The aim is to find which of 13 crystals that contain calcium has a band gap of 1.936 eV, to within 0.100 eV. The band gap is calculated for one candidate at a time with PBEsol in FLEUR. These calculations start from structures that had already been relaxed with r2SCAN. The table below gives the known mean atomic mass of every candidate.

<table>
<tr><th>candidate</th><th>mean atomic mass (u)</th></tr>
<tr><td>CaMgS2 (P4/mmm)</td><td>32</td></tr>
<tr><td>CaZrO3 (cubic perovskite)</td><td>36</td></tr>
<tr><td>CaF2 (Pnma)</td><td>26</td></tr>
<tr><td>CaTaPd4P4 (C2/m)</td><td>77</td></tr>
<tr><td>CaRh2 (cubic Laves)</td><td>82</td></tr>
<tr><td>CaIn2 (P6_3/mmc)</td><td>90</td></tr>
<tr><td>CaTi2PbO6 (I-42m)</td><td>44</td></tr>
<tr><td>Ca2ZrPbO6 (Fm-3m)</td><td>47</td></tr>
<tr><td>CaTe2 (Pa-3)</td><td>98</td></tr>
<tr><td>CaNi2As2 (I4/mmm)</td><td>61</td></tr>
<tr><td>CaInAsO (P6_3mc)</td><td>61</td></tr>
<tr><td>Ca3SeS2 (P-3m1)</td><td>44</td></tr>
<tr><td>Ca3H2I4 (I4/mmm)</td><td>70</td></tr>
</table>

In earlier results for crystals that contain calcium, those with a higher mean atomic mass have mostly had a smaller band gap. This trend, which holds for crystals that contain calcium, is used to guide the choice. The first calculation, for CaInAsO, gives a band gap of 0.760 eV. Too low, so CaTi2PbO6 is chosen next for its lower mean atomic mass of 44 u. Its result is 1.871 eV. The search is complete after two runs, as this is the crystal sought.